At which biaxial strain in the (001) plane does the maximum zone-centre phonon frequency without LO shift of Al2SbAs (P-4m2) reach 336.60 cm⁻¹, within 0.90 cm⁻¹? Calculations with PBEsol in VASP answer this. Only the values 0, +1, +2 and +3 % can be sampled in the calculations.

At 0 %, the first run gives 355.01 cm⁻¹.

Run one used the outermost setting, and the value came out too high. The remaining settings are all on one side. The search moved to +1 %. This run gave 348.99 cm⁻¹.

A straight line through the last two runs reaches the target at about +3.1 %. The nearest available setting is +3 %, which gives 336.87 cm⁻¹.

This meets the target of 336.60 cm⁻¹ within the tolerance. The search ends.